The aim is to find the biaxial strain in the (100) plane at which the volume per atom of PbTiO3 (Amm2) equals 12.561 Å³ to within 0.020 Å³. Calculations were performed with PBE in VASP 6.6.1. Calculations are available only at -3, -2, -1 and 0 %.

The search starts at 0 %, with a result of 13.040 Å³. Because stretching a crystal usually gives it more volume and the present value is too high, setting −2 % was taken next. It gave 12.714 Å³. The last two results, connected by a straight line, meet the target at about −2.9 %. At −3 %, the closest available setting, the result is 12.553 Å³. With this result inside the tolerance, the search is complete. It required three runs.